# Locating a crystal with a given elastic constant C44 among crystals of space group P4mm

An elastic constant C44 of 29.95 GPa is wanted, within 4.00 GPa. The candidates are 9 crystals of space group P4mm. Each is calculated in turn, with MACE-MPA-0 in MACE.

For each candidate, volume per atom has already been calculated. The results are given in the table.

| candidate | volume per atom (Å³) |
|---|---|
| Al3CuPtIr | 13.74 |
| TiTaCo9W | 11.89 |
| CoCu2Mo | 12.73 |
| CsRbICl | 49.48 |
| LiTi2Ag | 17.24 |
| CuBiO2 | 15.43 |
| Mn2Pt3Ir3B2 | 14.02 |
| NiCu2Ag | 13.26 |
| Ti7Al4Cu3 | 15.43 |

Earlier results are available for crystals of space group P4mm. They show that those with a larger volume per atom mostly have a lower elastic constant C44, and the candidates are chosen accordingly.

The first candidate is NiCu2Ag. Its elastic constant C44 comes out as 71.16 GPa.

The value is too high. The next candidate, LiTi2Ag, has a larger volume per atom (17.24 Å³). For it, 27.40 GPa is obtained.

This crystal meets the requirement. The search is finished after two runs.